For LiAlS2 (P3m1), the biaxial strain in the (0001) plane was sought at which the volume per atom equalled 19.96 Å³ to within 0.07 Å³. The volume per atom was calculated with WC using GPAW. Only the settings -3, -1.5, 0, +1.5 and +3 % were accessible to the calculations.

The first run, at -3 %, gave 18.92 Å³. The current value was too low, and because stretching a crystal usually gives it more volume, the search turned to the side this implied. At -1.5 % the result was 19.29 Å³. Drawing a straight line through the two most recent results gave an estimate of about +1.2 %. At +1.5 %, the nearest setting available, the value was 19.99 Å³. The value was within the tolerance, so the search concluded after three runs.